At which biaxial strain in the (0001) plane does the mean nearest-neighbour distance of Ge3Sn2 (R-3m) come to 2.6181 Å, within a tolerance of 0.0020 Å? To answer this, a series of PET-OMat-S calculations was run in UPET. Calculations are available only at -1.6, -0.8, 0, +0.8 and +1.6 %, so the answer can be given only in terms of these settings.

At 0 %, the initial run produces 2.6007 Å. The present value is too low. Given that stretching a crystal usually moves its atoms apart, the appropriate step is towards +0.8 %, and the run at that setting returned 2.6100 Å. The last two runs, joined by a straight line, suggest that the target lies at about +1.50 %. The next run therefore uses +1.6 %, the nearest setting available, and gives 2.6178 Å. This falls within the tolerance around the target of 2.6181 Å, so the search closes after three runs.